### Solution: tuning the lattice parameter a of LiF (rock salt) through the pressure

Question: for which pressure is the lattice parameter a of LiF (rock salt) equal to 3.98 Å, within 0.01 Å? I settle it with calculations at the PBEsol level in VASP 6.6.1. Only the following settings can be computed: 0, 1.5, 3, 4.5 and 6 GPa.

I start at 0 GPa, which gives 4.00 Å. The result is too high. I know that pressure usually shortens the lattice parameters, so the next setting is 1.5 GPa. It gives 3.98 Å. This satisfies the tolerance, so no further run is needed.